Searching among crystals of space group R-3m that contain nitrogen for a wanted density

The task is to pick, from 8 crystals of space group R-3m that contain nitrogen, the one whose density is 6.179 g/cm³ within 0.070 g/cm³. We work through the candidates one by one, using PBE in GPAW.

Before starting, it helps to list what we already know: the mean atomic mass of every candidate.

\begin{tabular}{lr}
\hline
candidate & mean atomic mass (u) \\
\hline
Sn2PN & 70.6 \\
Al2TeN & 48.9 \\
TiSi5N8 & 21.5 \\
MgSnN2 & 42.8 \\
Si2Ge3SnN8 & 36.1 \\
Zr2PN & 56.9 \\
Hf2PN & 100.5 \\
Ti2PN & 35.2 \\
\hline
\end{tabular}

When we look at earlier results for crystals of space group R-3m that contain nitrogen, a higher mean atomic mass tends to go with a higher density. That gives us a sensible way to choose.

We start with Al2TeN. The calculation gives 5.104 g/cm³. The result is below the target. Following the rule of thumb, we move to a higher mean atomic mass and choose Zr2PN (56.9 u), which gives 6.232 g/cm³. This crystal matches the target closely enough, and the search is complete.